What pressure puts the lattice parameter a of ScAs (rock salt) at 5.4168 Å? Within 0.0070 Å is good enough. We try settings one by one with PW91 in SIESTA 5.4.2. Runs are possible at 0, 2, 4 and 8 GPa. That's the full list.

The first run is at 0 GPa, and it gives 5.4917 Å. So far the value is too high. We know that pressure usually shortens the lattice parameters. So the next setting is 2 GPa. It gives 5.4514 Å. Put a straight line through those two points. The target sits at roughly 3.7 GPa. We run 4 GPa, the nearest setting, and get 5.4143 Å. That is within the tolerance. We stop here.